### Dependence of the volume per atom of Ba2TiSnO6 (P4/mmm) on the pressure

At what pressure does the volume per atom of Ba2TiSnO6 (P4/mmm) come to 13.08 Å³, within 0.04 Å³? To find out, calculations were run with PET-MAD-S 1.6 in UPET. Calculations are available only at the settings 0, 2.5, 5 and 10 GPa.

The search begins at 0 GPa, where the result is 13.45 Å³.

The value so far is too high. Since pressure lowers the volume per atom, the next run used 5 GPa, which gave 13.07 Å³.

This is close enough to the target of 13.08 Å³, and the search stops.

An interpolation between the calculated points places the exact value of 13.08 Å³ at roughly 4.87 GPa.